Finding the right shear strain between [11-20] and [1-100] for a chosen Fermi velocity in Ti (hcp)

At which shear strain between [11-20] and [1-100] does the Fermi velocity of Ti (hcp) reach 3.09 ×10⁵ m/s, to within 0.01 ×10⁵ m/s? Calculations with r2SCAN in the unnamed plane-wave code can answer that. Here the choice is restricted: a run can be set up at 0, +1.5, +3 and +4.5 %, but nowhere else.

The search opens at +3 %, with a result of 3.05 ×10⁵ m/s.

That is too low, and one run does not show which way to go, so a second run is made at +1.5 %. It gives 3.09 ×10⁵ m/s. This lands close enough to the target of 3.09 ×10⁵ m/s, and the search stops there.